At what strain along [110] under uniaxial stress does the volume per atom of Na4H3F (Pm-3m) reach 13.76 Å³, within 0.01 Å³? We answer this with PET-OMat-S calculations in UPET 0.3.1. The settings open to us are limited to -1, -0.5, 0, +0.5 and +1 %.

At 0 % the result is 13.71 Å³. So far the result is too low, and stretching a crystal usually gives it more volume. That points to +1 %, which gives 13.80 Å³. A straight line through the last two runs reaches the target at about +0.56 %. The nearest available setting is +0.5 %, which gives 13.76 Å³. That falls within the tolerance, which ends the search after three runs.